# Minimum direct gap across crystals of space group C2: searching for a target value

The question is which of 8 crystals of space group C2 has a minimum direct gap of 1.823 eV, within 0.100 eV. The minimum direct gap is calculated with r2SCAN+D3(BJ)-ATM in the unnamed code, one candidate at a time.

For each candidate, the volume per atom is known from earlier work. The table lists them.

```json
[
  {"candidate": "Li3AlGa2S6", "volume per atom (Å³)": 19.371},
  {"candidate": "MgHfSi2O7", "volume per atom (Å³)": 11.360},
  {"candidate": "In2Ag2SeS3", "volume per atom (Å³)": 25.088},
  {"candidate": "In2Au2SeS3", "volume per atom (Å³)": 24.750},
  {"candidate": "Bi4S3O3", "volume per atom (Å³)": 21.686},
  {"candidate": "Na3LiNb4O12", "volume per atom (Å³)": 13.326},
  {"candidate": "In2Cu2SeS3", "volume per atom (Å³)": 21.738},
  {"candidate": "P4S3O3", "volume per atom (Å³)": 18.795}
]
```

For crystals of space group C2, previous results suggest that the volume per atom and the minimum direct gap tend to move in opposite directions. So a candidate with a larger volume per atom is likely to have a smaller minimum direct gap.

Starting with Li3AlGa2S6, the result is 2.309 eV.

The result is above the target, so I moved to a crystal with a larger volume per atom, namely Bi4S3O3 (21.686 Å³). That gives 1.747 eV.

So this crystal is the one, found after two runs.